In this example, runs with LDA in VASP 6.6.1 are made at different settings of share of Hf replaced by Zr until the lattice parameter c of Hf3TiO8 (I-42m) lies within 0.004 Å of 10.199 Å. The setting can take only the values 0, 33.3, 66.7 and 100 %, and each run uses one of these.

We begin at 66.7 %, which yields 10.248 Å. With the value above the target and no trend yet known, the next run is at 33.3 %. It yields 10.207 Å. The last step went in the right direction but not far enough. The next run is at 0 %, further on, and gives 10.185 Å. Thus no setting qualifies. The target of 10.199 Å is bracketed by 0 % and 33.3 %, adjacent in the list of settings, and both fall outside the tolerance. Closest: 33.3 %, with 10.207 Å. Linear interpolation between the two results: about 21 %.

The following table gives the runs in the sequence in which they were carried out.

```
share replaced (%),c (Å)
66.7,10.248
33.3,10.207
0,10.185
```